### Screening crystals of space group P1 by band gap

Looking among 11 crystals of space group P1 for a band gap of 1.885 eV within 0.100 eV. Band gap is calculated for one candidate at a time, with HSE06@PBE in GPAW. Structures were relaxed beforehand with PBE. Mean atomic mass is known for all candidates and listed here:

| candidate | mean atomic mass (u) |
|---|---|
| Al3Ga3AsP5 | 43.33 |
| Si2GeSn3O12 | 37.61 |
| Ga3In5O12 | 48.76 |
| Si2GeSn3Se12 | 79.59 |
| ZrSi2SnO8 | 32.84 |
| Mg4SiGe2SnN8 | 31.33 |
| Al5GaIn6As2P10 | 56.38 |
| Si2GeSn3S12 | 48.31 |
| AlGaIn6P8 | 64.59 |
| SiGe3N4O2 | 33.40 |
| CaZnCd2O4 | 49.28 |

For crystals of space group P1, earlier results link a higher mean atomic mass mostly to a smaller band gap, which guides the next choice.

Beginning with Si2GeSn3Se12, the result is 1.753 eV. That is too low, so the next candidate has a lower mean atomic mass: AlGaIn6P8, with 64.59 u. It gives 1.443 eV. Contrary to the guide, AlGaIn6P8 is further off. Mean atomic mass alone does not set the result. Continuing. To raise the result, we pick Al5GaIn6As2P10, whose mean atomic mass is lower at 56.38 u. The calculation gives 1.818 eV. This crystal meets the target of 1.885 eV within tolerance. Search ends.